### Selection of crystals that contain silicon by estimated Vickers hardness

Among 12 crystals that contain silicon, a crystal with an estimated Vickers hardness of 21.81 GPa within 0.60 GPa is sought. The estimated Vickers hardness is obtained for one candidate after another from r2SCAN calculations in GPAW. The candidates and their bulk modulus, as obtained in earlier calculations, are listed in the table below.

```
candidate	structure	bulk modulus (GPa)
SiSn	zinc blende	63.58
Si5Ge2Sn	Amm2	81.81
SiGe	Pmma	85.05
Si3Ge5	Amm2	74.08
Si7Ge	P-43m	93.64
Si2SnC3	P6_3mc	188.25
SiC	zinc blende	225.75
SiSn	P3m1	63.11
Si11Ge	Pmm2	94.68
Si5Sn	P3m1	82.34
SiGe	P-3m1	84.97
Si5Ge	P3m1	92.69
```

The selection relies on a trend seen in earlier results for crystals that contain silicon: those with a higher bulk modulus mostly have a higher estimated Vickers hardness.

1. Starting with Si5Ge2Sn, the calculation yields an estimated Vickers hardness of 8.55 GPa.
2. With the result too low, a candidate with a higher bulk modulus is selected, namely Si2SnC3 at 188.25 GPa. It yields 21.73 GPa.

The crystal sought has thus been found after two runs.